### Identifying a crystal with a specified minimum direct gap among crystals that contain aluminium

The aim was to find which of 12 crystals that contain aluminium has a minimum direct gap of 0.5 eV, within 0.1 eV. Candidates were calculated one after another using PBE in Elk 10.4.9. The calculations used structures that had previously been relaxed with LDA. Each candidate is listed below with its known mean atomic mass.

| candidate | mean atomic mass (u) |
|---|---|
| Al4AsP3 (Amm2) | 34 |
| Al2SbAs (R3m) | 63 |
| Al3InN4 (Pm-3m) | 31 |
| Al6As5P (P3m1) | 47 |
| AlN (wurtzite) | 20 |
| Al2AsP (P-4m2) | 40 |
| Al3AsP2 (Imm2) | 36 |
| Al3As2P (P3m1) | 44 |
| TaAlO4 (P-4m2) | 45 |
| GaAlP2 (P3m1) | 40 |
| AlP (zinc blende) | 29 |
| AlP (wurtzite) | 29 |

Among crystals that contain aluminium, a higher mean atomic mass mostly goes with a smaller minimum direct gap, according to earlier results. We use this to guide the search. The first calculation, for AlP (wurtzite), gave 2.5 eV. With the result above the target, we turned to Al6As5P, whose mean atomic mass of 47 u is higher. It yielded 2.1 eV. The last result exceeded the target. We therefore moved to a higher mean atomic mass and calculated Al2SbAs (63 u), obtaining 0.5 eV. It is therefore the crystal that was looked for. The search required three runs.